Which of 15 crystals that contain fluorine has a minimum direct gap of 2.341 eV, to within 0.200 eV? The minimum direct gap is calculated for one candidate at a time, with PBE0@PBE in GPAW. Each crystal structure was first relaxed with r2SCAN, and the calculations were then performed on the relaxed structures. The mean atomic mass needs no calculation, as it is known for all candidates. It is shown in the table below.

```
candidate         structure  mean atomic mass (u)
KLi2InF6              Fm-3m                  28.2
HgF2               fluorite                  79.5
KF                rock salt                  29.0
Tl2SiF6               Fm-3m                  61.2
CaTlF3     cubic perovskite                  60.3
LiAsF6                  R-3                  24.5
CaF2                   Pnma                  26.0
BaMgI2F2                 Cm                  75.6
BaMgBr2F2                Cm                  59.9
Sn2OF2             P4_2/nmc                  58.3
TaO2F                P4/mmm                  58.0
BaCdAsF              P4/nmm                  85.9
TlAsF6                  R-3                  49.2
KZnF3      cubic perovskite                  32.3
KCdF3      cubic perovskite                  41.7
```

Among crystals that contain fluorine, a higher mean atomic mass has mostly gone with a smaller minimum direct gap in earlier results. This helps us decide which candidate to try.

1. The first candidate is HgF2, whose minimum direct gap comes out at 3.751 eV.
2. Too high. A higher mean atomic mass should help, so BaCdAsF is next, with a mean atomic mass of 85.9 u. It gives 2.351 eV.

That matches the target of 2.341 eV within the tolerance, and the search is complete after two runs.